Our aim is a crystal with a maximum zone-centre phonon frequency without LO shift of 532 cm⁻¹, within 6 cm⁻¹, among 8 crystals of space group P312. We calculate candidates one after the other with PET-MAD-S 1.6 in UPET. Earlier calculations provide the bulk modulus of each candidate, listed below.

| candidate | bulk modulus (GPa) |
|---|---|
| BaGaCuF6 | 60 |
| LiMgAlF6 | 92 |
| Ta6CN2 | 245 |
| Nb6CN2 | 217 |
| CdMoSiO6 | 148 |
| V6CN2 | 252 |
| NaCaLaBr6 | 24 |
| BaLiGaF6 | 54 |

Among crystals of space group P312, a higher bulk modulus mostly goes with a higher maximum zone-centre phonon frequency without LO shift, according to earlier results. The search uses this to pick candidates. Our first calculation, for NaCaLaBr6, yields a maximum zone-centre phonon frequency without LO shift of 180 cm⁻¹. The last value lies below the target, so the next candidate needs a higher bulk modulus. We choose Nb6CN2 (217 GPa), which gives 578 cm⁻¹. The last value lies above the target, so the next candidate needs a lower bulk modulus. We choose CdMoSiO6 (148 GPa), which gives 799 cm⁻¹. For CdMoSiO6, the value moves the wrong way despite its bulk modulus. So bulk modulus is not the only factor, and the search continues. To bring the value down, we take BaGaCuF6, a crystal with a lower bulk modulus of 60 GPa. The result is 531 cm⁻¹. With this result the crystal matches 532 cm⁻¹, and the search stops after four runs.